# Finding the biaxial strain in the plane normal to [001] that gives CaPb (P4/mmm) the volume per atom we want

Our goal here is a volume per atom of 29.09 Å³ for CaPb (P4/mmm), within 0.10 Å³. We vary the biaxial strain in the plane normal to [001] and calculate each setting with r2SCAN in the unnamed code. We can only run calculations at -4.58, -1.53, 0, +1.05 and +1.06 %, so those are the settings we have to work with.

Our first try is at +1.05 %, and it comes out at 29.88 Å³. Right now we are too high. Here the physics helps: stretching a crystal usually gives it more volume. That points us to −1.53 %, which gives 28.70 Å³. The linear estimate from the last two runs puts the target at about −0.677 %. So we go to 0 %, the nearest setting we have, which gives 29.41 Å³. The results for the neighbouring settings −1.53 % and 0 % straddle 29.09 Å³, but neither comes within the tolerance. 0 % is the closer of the two and gives 29.41 Å³. Joining the two results with a straight line, we reach 29.09 Å³ at about −0.690 %.